## Looking for the right net spin moment per atom among crystals of space group P4/mmm

Which of 12 crystals of space group P4/mmm has a net spin moment per atom of 0.84 μB, within 0.03 μB? To find out, we calculate the net spin moment per atom with PBE in VASP, one candidate at a time.

From previous calculations, the candidates have these values of mean nearest-neighbour distance:

```
candidate  mean nearest-neighbour distance (Å)
CoNiPd2                                 2.6374
Co2NiCu3                                2.4811
AlFeNi2                                 2.4975
La2NiSiO6                               1.9901
CdNiO2                                  2.2718
MnNi5Ir6                                2.5969
AlNiBi2O6                               2.0518
K2ReCl2F4                               2.4880
Co2NiAg                                 2.5686
Ca2NbRuO6                               2.1060
NiRh                                    2.5878
Ba2MnHgO4                               2.3058
```

Earlier results for crystals of space group P4/mmm offer a useful guide: those with a larger mean nearest-neighbour distance mostly have a larger net spin moment per atom as well.

1. Our first calculation, for Ba2MnHgO4, gives 0.00 μB.
2. That is too low, so the next pick has a larger mean nearest-neighbour distance: MnNi5Ir6, at 2.5969 Å. It gives 0.09 μB.
3. The value lies below the target. A crystal with a larger mean nearest-neighbour distance should help, so CoNiPd2 (2.6374 Å) is next, giving 0.83 μB.

That matches the target of 0.84 μB, so this crystal is the one the search was after.